Task: find the strain along [001] under uniaxial stress at which the volume per atom of HfTiO4 (Pc) reaches 10.495 Å³ within 0.007 Å³, using PBEsol calculations in VASP. The search is restricted to the settings -1.5, -0.75, 0, +0.75 and +1.5 %.

A first run at 0 % yields 10.531 Å³.

So far the value is too high, and stretching a crystal usually gives it more volume. This points to -0.75 %, giving 10.499 Å³.

The result is close enough to 10.495 Å³, so the search is complete after two runs.